For Ga3AlN4 (Pm), the volume per atom should reach 11.224 Å³, within 0.020 Å³. The task is to find the biaxial strain in the (001) plane at which this happens. Each run is a PBE calculation in VASP. We were limited to runs at -2.25, -1.5, -0.75 and 0 %.

The search begins at 0 %. Here the result is 11.477 Å³.

So far the result is too high. Since stretching a crystal usually gives it more volume, the next setting should be −0.75 %. The run with −0.75 % gives 11.356 Å³.

I drew a straight line through the last two results. It meets the target at about −1.57 %. The nearest setting is −1.5 %, which gives 11.238 Å³.

The target of 11.224 Å³ is met within the tolerance. The search took three runs.